Which of 10 crystals that contain aluminium has a band gap of 2.07 eV, within 0.10 eV? To find out, we calculate the band gap with HSE06@PBE in GPAW 26.7.0 for one candidate after another. Before these calculations, all structures had been relaxed with PBEsol. For all candidates the mean atomic mass is already known. It is listed here.

```
candidate,structure,mean atomic mass (u)
LiNbAlBiO6,Pm,43.18
Al2SiO5,Pnma,20.26
Al6GaInAs2P6,Cm,42.63
Al4SbAs3,Pmm2,56.81
GaAl3N4,Pm,25.84
Al2GaP3,Imm2,36.10
AlIn3O6,R32,46.74
Al4GaP5,Cm,33.25
Al2Ga2SbAs3,R3m,67.49
Al2GaAs3,Cc,58.08
```

Among crystals that contain aluminium, a higher mean atomic mass has mostly gone with a smaller band gap in earlier results. We use this to pick the next candidate.

The search begins with GaAl3N4, and the result is 4.87 eV. The value is too high, which points to a higher mean atomic mass. The next choice, AlIn3O6 at 46.74 u, yields 3.33 eV. Drawing a straight line through the last two results, we expect the target near a mean atomic mass of 63.84 u. Al2Ga2SbAs3, with 67.49 u, is the nearest remaining candidate and gives 1.02 eV. A straight line through the last two results puts the target at a mean atomic mass of about 58.06 u. Of the remaining candidates, Al2GaAs3 comes nearest (58.08 u), and it gives 2.08 eV. So this is the crystal that was looked for, and no further candidates need to be checked.